CdI2 (P-3m1): adjusting biaxial strain in the (0001) plane to reach a target volume per atom

Target: a volume per atom of 34.115 Å³ for CdI2 (P-3m1), with a tolerance of 0.100 Å³. The setting to vary is the biaxial strain in the (0001) plane, and the calculations use PBE+D3(BJ) in VASP 6.6.1. Only the settings -3, -1.5, 0, +1.5 and +3 % are available, so the search is limited to these values.

The search opens with a run at +1.5 %, which gives 36.141 Å³. Because stretching a crystal usually gives it more volume and the current value is too high, the next setting to try is 0 %. This yields 35.481 Å³.

A straight line through the last two runs reaches the target at about −3.1 %. The nearest available setting is −3 %, which gives 34.146 Å³. This is within the tolerance, so the search ends here.